The question for ZrAl3 (I4/mmm) is this: at which share of Zr replaced by Hf does its volume per atom come to 17.21 Å³, within 0.02 Å³? Calculations with r2SCAN in VASP 6.6.1 will tell us. Here the choice is limited: a run can be performed at 0, 25, 50, 75 and 100 %, and at no other setting.

The search opens with a run at 50 %, which gives 17.01 Å³. This is too low, and a single run does not tell us which way to move, so we make a second run at 25 %. It gives 17.11 Å³. The last step went in the right direction but not far enough, so we move further on, to 0 %. It gives 17.20 Å³. That falls within the tolerance, so no further runs are needed, and the search is complete after three runs.